The volume per atom of In2AuSn2 (C2/c) is to reach 26.212 Å³, within 0.010 Å³, by a suitable choice of strain along [001] under uniaxial stress. Calculations with PBE in VASP find it. The available settings are limited to 0, +1.2, +2.4 and +3.6 %.

Run 1, at 0 %, gives 26.025 Å³. The value is too low. We know that stretching a crystal usually gives it more volume, so +1.2 % is the setting to try, and it yields 26.103 Å³. A straight line through the last two runs reaches the target at about +2.9 %. The nearest available setting is +2.4 %, which gives 26.210 Å³. This matches 26.212 Å³ within the tolerance, which ends the search.

The following table summarizes every run described above, in order.

| strain (%) | volume per atom (Å³) |
|---|---|
| 0 | 26.025 |
| 1.2 | 26.103 |
| 2.4 | 26.210 |